Finding the pressure at which InB2SbN2 (P3m1) reaches a target mean nearest-neighbour distance

To find the pressure that gives InB2SbN2 (P3m1) a mean nearest-neighbour distance of 1.868 Å (within 0.001 Å), I ran a series of r2SCAN+rVV10 calculations in VASP. Only the following settings can be run: 0, 1.5, 3 and 6 GPa.

At 0 GPa the result is 1.875 Å. The value so far is too high. Since pressure usually brings the atoms closer together, the next setting to try is 1.5 GPa, which gives 1.871 Å. From a straight line through the two most recent results, the target should be at about 2.6 GPa. The run at 3 GPa, as close as possible to that, gives 1.868 Å. That counts as a match for the target, and the search is finished after three runs.